# Density of SrCaTa2O6 (Imm2) as a function of biaxial strain in the (001) plane

Task: find the biaxial strain in the (001) plane at which SrCaTa2O6 (Imm2) has a density of 7.939 g/cm³, give or take 0.020 g/cm³. Each run uses r2SCAN in VASP 6.6.1. Only a fixed set of settings is allowed: -3.6, -2.4, -1.2 and 0 %.

At 0 %, the starting point, the value is 7.614 g/cm³. The result so far is too low. Physics gives a guide here: stretching a crystal usually lowers its density. Following it, we choose −2.4 % and obtain 7.829 g/cm³. Fit a straight line to the last two points. It meets the target at about −3.6 %. So the next run is at −3.6 %, the nearest setting, and gives 7.947 g/cm³. This is within the tolerance, so the search ends.